# Screening crystals that contain antimony for a given density

This section looks for a crystal among 12 crystals that contain antimony whose density is 5.927 g/cm³, give or take 0.100 g/cm³. Candidates are calculated one by one with PET-OMat-S in UPET.

The candidates and their known mean atomic mass are as follows.

```json
[
  {"candidate": "Hf6NiSb2", "structure": "P-62m", "mean atomic mass (u)": 153},
  {"candidate": "CaCuSb", "structure": "P6_3/mmc", "mean atomic mass (u)": 75},
  {"candidate": "AlIn2SbP2", "structure": "I4mm", "mean atomic mass (u)": 73},
  {"candidate": "In6Sb5As", "structure": "Cm", "mean atomic mass (u)": 114},
  {"candidate": "In6SbAs4P", "structure": "P3m1", "mean atomic mass (u)": 95},
  {"candidate": "MnCoSb6", "structure": "C2/m", "mean atomic mass (u)": 106},
  {"candidate": "In5Sb3N2", "structure": "R3m", "mean atomic mass (u)": 97},
  {"candidate": "MnCu7Sb4", "structure": "Amm2", "mean atomic mass (u)": 82},
  {"candidate": "BaRu2Sb2S", "structure": "P4/mmm", "mean atomic mass (u)": 103},
  {"candidate": "Sc6BiSb", "structure": "P-6m2", "mean atomic mass (u)": 75},
  {"candidate": "GaIn2SbAs2", "structure": "Imm2", "mean atomic mass (u)": 95},
  {"candidate": "Al2GaInSb4", "structure": "I-42m", "mean atomic mass (u)": 91}
]
```

Earlier work on crystals that contain antimony suggests a helpful rule for them: where the mean atomic mass is higher, the density is mostly higher as well. This guides the choice.

First up is In6SbAs4P, which gives 5.228 g/cm³.

The value falls short, so we move to BaRu2Sb2S, with a higher mean atomic mass of 103 u, and obtain 7.263 g/cm³.

The last two results, joined by a straight line, suggest a mean atomic mass of about 98 u. The closest remaining match is In5Sb3N2, with 97 u, giving 5.896 g/cm³.

The result of 5.896 g/cm³ for In5Sb3N2 is close enough to 5.927 g/cm³, so we stop here after three runs.